At what share of As replaced by P does the mean nearest-neighbour distance of Al4SbAs3 (Cm) reach 2.4140 Å, to within 0.0040 Å? Calculations with PET-OMat-S in UPET 0.3.1 answer the question. The choice is limited, as the calculations can be carried out only at 0, 33.3, 66.7 and 100 %.

The opening run is made at 66.7 % and returns 2.4326 Å. The result lies above the target. To learn which way to move, we need a second point, so the next run is at 33.3 %. It comes out at 2.4581 Å. The linear estimate from the two latest runs is about 91 %. Running at 100 %, the nearest possible setting, gives 2.4138 Å. This falls within the tolerance of the target, and the search ends after three runs.

Below, the runs are listed one by one, in the same order as they were performed.

| share replaced (%) | mean nearest-neighbour distance (Å) |
|---|---|
| 66.7 | 2.4326 |
| 33.3 | 2.4581 |
| 100 | 2.4138 |